We want the biaxial strain in the (100) plane at which Ge2SiN4 (Cc) has a density of 5.12 g/cm³, give or take 0.01 g/cm³, and find it with PET-MAD-S 1.6 in UPET. The runs are restricted to -1.5, 0, +1.5 and +3 %. No other settings can be used.

Starting at +1.5 %, the result is 5.02 g/cm³. So far the result is too low, and we know that stretching a crystal usually lowers its density. That points to −1.5 % as the next setting. It gives 5.22 g/cm³.

The linear estimate based on the last two results is about 0.0 %, so the next run is at 0 %, the nearest available setting. It gives 5.12 g/cm³. That is close enough to the target of 5.12 g/cm³, and the search stops after three runs.